Finding the shear strain between [100] and [001] that gives Al4SeC2S (I-4) a specified minimum direct gap

The task is to find the shear strain between [100] and [001] at which the minimum direct gap of Al4SeC2S (I-4) reaches 2.49 eV, within 0.01 eV. This is answered by calculations with evGW0@r2SCAN in VASP. The geometries used here come from a relaxation carried out beforehand with r2SCAN. Runs are possible at 0, +1.8, +3.6 and +5.4 %, and at no intermediate or other setting.

The first run, at +1.8 %, gives 2.55 eV. The result lies above the target, and one run alone does not indicate the direction of change. A second run at +5.4 % gives 2.40 eV. A linear estimate from the last two results places the target at about +3.2 %. The closest setting available, +3.6 %, gives 2.48 eV. This is within the tolerance, and the search ends here.